Find the biaxial strain in the (100) plane that brings the density of Cd4TeSeS2 (Amm2) to 5.33 g/cm³ within 0.01 g/cm³. Calculations use PET-OMat-S+D3(BJ) in UPET. Only -1.6, -0.8, 0, +0.8 and +1.6 % may be used as settings for the runs.

We start at 0 % and obtain 5.28 g/cm³. At present the value is too low. It is known that stretching a crystal usually lowers its density, so the search moves to −0.8 %. This gives 5.33 g/cm³. This falls within the tolerance, which ends the search.